### Screening of films that contain aluminium by electron affinity

The aim is to find, among 9 films that contain aluminium, one with an electron affinity of 4.007 eV within 0.030 eV. Candidates are calculated one after the other with PBE+D3(BJ) in CP2K. The structures used here had been relaxed with PBEsol in a previous step. For each candidate, the band gap from earlier calculations is given in the table.

| candidate | crystal structure | film | band gap (eV) |
|---|---|---|---|
| AlInP2(010) | Cm | 4.0 Å | 2.14 |
| AlCuSe2(110) | I-42d | 7.9 Å | 1.32 |
| AlN(10-10) | wurtzite | 5.4 Å | 2.56 |
| AlInB2Sb4(010) | Cm | 8.1 Å | 0.38 |
| AlGaInP3(010) | Imm2 | 9.9 Å | 0.95 |
| Al3P2N(11-20) | P3m1 | 5.4 Å | 0.73 |
| AlGa2P3(100) | I-4m2 | 3.9 Å | 2.04 |
| AlGa2As3(010) | Imm2 | 12.1 Å | 0.89 |
| AlInO3(100) | C2/m | 12.6 Å | 2.54 |

The choice is guided by earlier results for films that contain aluminium, in which a larger band gap mostly coincides with a smaller electron affinity.

1. The first candidate is AlGa2P3(100), with an electron affinity of 3.728 eV.
2. Being below the target, this calls for a smaller band gap. AlCuSe2(110), at 1.32 eV, gives 4.027 eV.

With a result inside the tolerance, this is the crystal sought, found after two runs.